Question: which of 11 crystals of space group P1 that contain oxygen has an effective hole mass of 0.90 mₑ, within 0.10 mₑ? We calculate the effective hole mass with PBEsol in the unnamed code, one candidate at a time. Here is the band gap of each candidate, known from earlier calculations:

| candidate | band gap (eV) |
|---|---|
| Ba3SrMo4O16 | 4.0 |
| Y2TaNbO8 | 2.8 |
| Ge3Se5O | 0.9 |
| AlInSO2 | 1.2 |
| ScInSiGeO7 | 3.3 |
| Ta3VO10 | 2.0 |
| CsK3Tl4O4 | 1.2 |
| TaNb5O15 | 2.7 |
| TaNb3O10 | 2.7 |
| ScAl3Ga4O12 | 3.1 |
| Ge3Se4O2 | 1.3 |

Earlier results on crystals of space group P1 that contain oxygen link the two properties. Where the band gap is larger, the effective hole mass is mostly larger as well, and this guides which candidate to try.

The first run, for AlInSO2, gives 1.42 mₑ. The result is above the target, so we move to a smaller band gap. Ge3Se5O has 0.9 eV and gives 0.88 mₑ. This is the crystal that was sought, with a value matching 0.90 mₑ.